## Finding the biaxial strain in the (0001) plane that sets the effective electron mass of Rb4TiPtF12 (P-3m1)

Goal: find the biaxial strain in the (0001) plane that gives Rb4TiPtF12 (P-3m1) an effective electron mass of 3.358 mₑ, to within 0.008 mₑ. Each run is a PBEsol calculation in GPAW. The search is limited to -2.4, -1.6, -0.8 and 0 %. Runs at other settings are not possible.

First run: -1.6 %, giving 3.384 mₑ. Above target. With only one run the direction is unclear, so we test -0.8 %, which gives 3.435 mₑ. The value moved the wrong way, so we try -2.4 % on the other side. The result is 3.343 mₑ. The search ends without a match. The target of 3.358 mₑ falls between the results for -2.4 % and -1.6 %, but both miss the tolerance. -2.4 % comes closest, at 3.343 mₑ. Linear interpolation gives about -2.11 % for the target.